## Screening single layers for a wanted ionisation energy

The question is which of 11 single layers reaches an ionisation energy of 5.90 eV, to within 0.07 eV. Each candidate is calculated in turn using r2SCAN in VASP. The crystal structures had been relaxed with PBE+D3(BJ) before these calculations.

Earlier calculations provide the band gap of each candidate, as listed below.

| candidate | band gap (eV) |
|---|---|
| Pd3P2S8 | 2.06 |
| MoS2 | 1.90 |
| CdMoTeO6 | 3.55 |
| CdI2 | 2.88 |
| Bi2Sb4Te6Se3 | 1.00 |
| GeS2 | 1.87 |
| WMoSe4 | 1.65 |
| MgIBr | 4.31 |
| ZrNCl | 2.20 |
| ZrP2H2O6 | 4.90 |
| SnS2 | 1.90 |

Among single layers, a larger band gap has mostly come with a higher ionisation energy in earlier results. The search used this to decide which candidate to try. The first candidate is CdI2, and its ionisation energy comes out as 6.61 eV. Since the value is too high, the next candidate is MoS2, with a smaller band gap of 1.90 eV. Its result is 6.10 eV. The last two results give a linear estimate of about 1.52 eV for the band gap. Among the candidates left, WMoSe4 is closest with 1.65 eV, and its result is 5.39 eV. From a straight line through the last two results, the target should lie at a band gap of about 1.83 eV. GeS2, at 1.87 eV, is the nearest of those left and gives 5.88 eV. This crystal is therefore the one the search was looking for.